We next determine the strain along [0001] under uniaxial stress that gives Ga2CS (R3m) a uniaxial stress of 1.618 GPa, within 0.200 GPa, through a series of AM05 calculations in SIESTA 5.4.2. Runs are available at -2, -1, +1 and +2 % and at no other settings.

The first run, at -1 %, gives -1.318 GPa. The value so far is too low. Since more stretching needs more tensile stress, the next run moved to +2 %, which gave 1.977 GPa.

Since the target falls between the values obtained at -1 % and +2 %, the next run was placed at +1 %, which yields 1.135 GPa. Between +1 % and +2 %, two neighbouring settings, the result passes through 1.618 GPa, yet neither run is within the tolerance. We therefore report +2 % as the closest, at 1.977 GPa, and note that linear interpolation gives about +1.6 %.

For reference, every run discussed so far is collected below in the order it was made.

```
strain (%)  uniaxial stress (GPa)
-1                         -1.318
2                           1.977
1                           1.135
```